How we set the minimum direct gap of Li2Se (antifluorite) by changing the biaxial strain in the (111) plane

We used PySCF 2.15.1 with PBE0 to work out which biaxial strain in the (111) plane gave Li2Se (antifluorite) a minimum direct gap of 5.25 eV, allowing 0.02 eV either way. All the crystal structures had been relaxed beforehand with PBEsol, and those were the structures the calculations used. Only the settings -2, -1, 0, +1 and +2 % are admissible for the calculations.

Our first try was at 0 %, which came out at 5.15 eV. The value was below the target, but a single point did not show the direction, so we tried +1 % next and got 5.03 eV. Joining the last two results with a straight line pointed to about -0.8 % for the target. The run at -1 %, the nearest available setting, gave 5.20 eV. We drew a straight line through the last two points, which hit the target near -1.6 %. We ran at -2 %, the closest setting we had, and got 5.24 eV. This result was close enough to the target of 5.25 eV, and the search ended after four runs.

The runs we described are gathered here in the order in which we carried them out.

```
strain (%)  minimum direct gap (eV)
0                              5.15
1                              5.03
-1                             5.20
-2                             5.24
```